GaIn3AsP3 (Cm): setting the volume per atom by changing the share of In replaced by Al

The target is a volume per atom of 21.57 Å³ for GaIn3AsP3 (Cm), with a tolerance of 0.20 Å³. The share of In replaced by Al is varied, and each setting is calculated with PBE in the unnamed code. Only the values 0, 33.3, 66.7 and 100 % can be sampled in the calculations.

A first run at 0 % yields 25.69 Å³. Run one used the outermost setting, and the value came out too high. The remaining settings are all on one side. The search moved to 66.7 %. This run gave 22.81 Å³. The last two runs, joined by a straight line, point to about 95 %. At 100 %, the nearest available setting, the result is 21.51 Å³. This meets the target of 21.57 Å³ within the tolerance. The search ends.